### Adjusting the biaxial strain in the (0001) plane to set the volume per atom of Ge3Sn (P6_3mc)

For Ge3Sn (P6_3mc), we search for the biaxial strain in the (0001) plane that brings the volume per atom to 26.325 Å³ within 0.030 Å³. Each run is a GFN1-xTB calculation in tblite. We can run the calculation at -1, -0.5, 0, +0.5 and +1 %, and at no other setting.

A first run at −1 % yields 25.851 Å³. The result so far is too low, and stretching a crystal usually gives it more volume. On that basis the search continues with −0.5 %, which returns 26.021 Å³.

A straight line through the last two runs reaches the target at about +0.39 %. The nearest available setting is +0.5 %, which gives 26.339 Å³. With this result inside the tolerance, the search is complete. It took three runs in total.